# Dependence of the minimum direct gap of Ba2TiSnO6 (P4/mmm) on strain along [001] under uniaxial stress, with a search for a set value

Calculations with SCAN in VASP 6.6.1 serve to establish the strain along [001] under uniaxial stress at which Ba2TiSnO6 (P4/mmm) attains a minimum direct gap of 3.231 eV, within 0.007 eV. The crystal structures had been relaxed beforehand with r2SCAN. The available runs are restricted to the settings -2.4, -1.2, 0, +1.2 and +2.4 %.

The search starts at −2.4 %, where the result is 3.334 eV.

Because the initial run was made at the extreme setting and its value was too high, the search could continue in one direction only. At −1.2 % the value is 3.296 eV.

A straight line through the last two runs reaches the target at about +0.9 %. The nearest available setting is +1.2 %, which gives 3.228 eV.

The value is within the tolerance of the target, so the search stops here, after three runs in total.